### Selecting from crystals that contain hafnium by shear modulus

Sought is the one among 12 crystals that contain hafnium whose shear modulus equals 16 GPa within 3 GPa. Each candidate is calculated in turn with MACE-MPA-0+D3(BJ) using MACE. Known values of formation energy, from earlier calculations, are collected in the table below for all candidates.

\begin{tabular}{lrr}
\hline
candidate & structure & formation energy (eV/atom) \\
\hline
Mg4HfSiO8 & F-43m & -3.071 \\
HfPtSnS6 & Cm & -0.863 \\
Hf3SiO8 & P-43m & -3.577 \\
Hf2AsBrO2 & P2\_1 & -2.262 \\
ZrHf4Se10 & P-3m1 & -1.373 \\
Hf3Ge3N4O6 & Amm2 & -1.842 \\
BaZrHfSnO6 & Fmm2 & -3.111 \\
HfSe2 & CdI2 type & -1.378 \\
BaHfP2O8 & P-3m1 & -3.094 \\
BaSrHfTiO6 & Pmmm & -3.471 \\
Hf2Sn2Se7S & Cm & -0.920 \\
HfSn2Se6 & C2/m & -0.702 \\
\hline
\end{tabular}

In earlier results for crystals that contain hafnium, those with a higher formation energy were mostly the ones with a lower shear modulus. This is used to pick the next candidate. For Mg4HfSiO8, the first candidate, the result is 72 GPa. The next candidate, Hf2Sn2Se7S, has a higher formation energy (-0.920 eV/atom), as the last result was too high. It gives 17 GPa. This is the crystal that was looked for, and the search ends here.